I wanted to know at which pressure the maximum atomic spin moment of Mn2PCl (R-3m) reaches 3.665 μB, within 0.010 μB. I answered this with calculations using PBE in SIESTA 5.4.2. Only the settings 0, 1.5, 3, 4.5 and 6 GPa are open to calculation here.

My first run was at 0 GPa, and the result is 3.828 μB. My first run used a setting at one end of the range, and its value came out too high. That leaves only the settings on one side, so I ran 3 GPa next. It gives 3.715 μB. Drawing a straight line through the last two points puts the target at about 4.3 GPa. At 4.5 GPa, the closest available setting, the result is 3.659 μB. The result meets the target of 3.665 μB within the tolerance, so the search ends after three runs.